# Searching crystals of two elements for a target maximum zone-centre phonon frequency without LO shift

The search is among 8 crystals of two elements. The target is a maximum zone-centre phonon frequency without LO shift of 237.4 cm⁻¹, within 30.0 cm⁻¹. Calculations are made singly, with SevenNet-l3i5 in SevenNet 0.13.0.

The candidates are listed below, with their known mean atomic mass.

| candidate | structure | mean atomic mass (u) |
|---|---|---|
| LiAu2 | CdI2 type | 134 |
| GaAs | wurtzite | 72 |
| SiC | R-3m | 20 |
| Sn3N4 | P6_3/m | 59 |
| LaH2 | fluorite | 47 |
| CdS | rock salt | 72 |
| FePt | P4/mmm | 125 |
| Pd3Ru | Cu3Au type | 105 |

For crystals of two elements, earlier results indicate that a higher mean atomic mass mostly goes with a lower maximum zone-centre phonon frequency without LO shift. The candidates are chosen with this in mind.

1. The first candidate is Sn3N4. Its maximum zone-centre phonon frequency without LO shift comes out as 708.9 cm⁻¹.
2. Too high a value is found. Next comes FePt, whose mean atomic mass is higher, at 125 u. The result is 213.3 cm⁻¹.

The target of 237.4 cm⁻¹ is met by this crystal. The search stops here.